Among 9 crystals of space group P-62m, a crystal with a density of 3.09 g/cm³, within 0.10 g/cm³, is sought. Calculations with PBE in VASP are carried out for one candidate after another. The mean atomic mass of each candidate is already known and is listed below.

```
candidate	mean atomic mass (u)
Mg7Se	31.14
Al2Pt	83.01
TiH5	8.82
PtB5	41.52
B4N3	12.18
Si2Sn5	92.82
RuSi6	38.51
ZrO5	28.54
Sc5Al	41.96
```

For crystals of space group P-62m, earlier results indicate that the mean atomic mass and the density mostly rise together. Candidates were therefore chosen on this basis.

Mg7Se is calculated first. A density of 2.20 g/cm³ is obtained. Since the value is too low, a candidate with a higher mean atomic mass is chosen. Sc5Al (41.96 u) gives 3.05 g/cm³. The target 3.09 g/cm³ is thereby met, so this crystal was taken as the one looked for.